Among 11 sheets that contain tin, we look for one whose ionisation energy is 6.90 eV, to within 0.04 eV. Each candidate is calculated separately with r2SCAN, using VASP. All structures had first been relaxed with PBE+D3(BJ), and the calculations were then done on those structures.

For reference, we list the band gap of each candidate. These values come from earlier calculations.

\begin{tabular}{lrr}
\hline
candidate & form & band gap (eV) \\
\hline
SnSe2 & single layer & 1.04 \\
HfSn2S6 & 2 layers & 1.28 \\
Hf2TiSnS8 & single layer & 0.95 \\
GeSnS4 & single layer & 1.25 \\
ZrSnS4 & 4 layers & 0.32 \\
TiSn2Se6 & single layer & 0.00 \\
SnS2 & 3 layers & 1.78 \\
SnO & 2 layers & 1.22 \\
TiSn2S6 & 2 layers & 0.82 \\
ZrSnSe3S & single layer & 1.07 \\
GeSn2Se6 & 2 layers & 0.61 \\
\hline
\end{tabular}

The choice is guided by what earlier results show for sheets that contain tin. Within this group, a larger band gap mostly comes with a higher ionisation energy.

We start the search with TiSn2S6 and obtain 6.71 eV. Since the value is too low, the next candidate should have a larger band gap. We take Hf2TiSnS8, with 0.95 eV, which gives 6.66 eV. Against our rule of thumb, Hf2TiSnS8 takes us away from the target. Other factors besides the band gap must matter, and we proceed with the search. We are below the target, and a crystal with a larger band gap comes next: ZrSnSe3S, at 1.07 eV. Its result is 6.31 eV. The calculation for ZrSnSe3S moved away from the target. This shows that the band gap is not the only thing that counts, and we continue. Since the value is too low, the next candidate should have a larger band gap. We take HfSn2S6, with 1.28 eV, which gives 6.90 eV. This crystal is the one we were looking for, so the search ends here.